**Which strain along [010] under uniaxial stress gives HfTiSi2 (Pmc2_1) the wanted density**

The density of HfTiSi2 (Pmc2_1) depends on the strain along [010] under uniaxial stress. Which strain along [010] under uniaxial stress gives 7.455 g/cm³, within 0.008 g/cm³? PBEsol calculations in GPAW are used to find out. Runs are available only at -3, -2, -1 and 0 %.

First run: -2 %, giving 7.515 g/cm³. So far the value is too high. The search moves to -1 % because stretching a crystal usually lowers its density. Result: 7.477 g/cm³. The last two runs, joined by a straight line, point to about -0.4 %. The closest available setting is 0 %, which gives 7.438 g/cm³. The search ends without a match. -1 % and 0 % are neighbours, and 7.455 g/cm³ falls between their results. Neither is close enough. Closest: 0 % at 7.438 g/cm³. Linear interpolation puts the target near -0.4 %.

Each run from the text above is listed here in the order it was done.

```
strain (%),density (g/cm³)
-2,7.515
-1,7.477
0,7.438
```